The task is to find the biaxial strain in the (001) plane that brings the in-plane stress of SrLaCuO4 (I4mm) to -6.384 GPa within 0.600 GPa. I use PBEsol in VASP 6.6.1 for each run. Runs are only possible at -3, -1.5, +1.5 and +3 %.

I start at -1.5 %, which gives -3.249 GPa.

The result is too high. I know that more stretching needs more tensile stress, so the next setting is -3 %. It gives -6.287 GPa. I am now within the tolerance of the target and stop after two runs.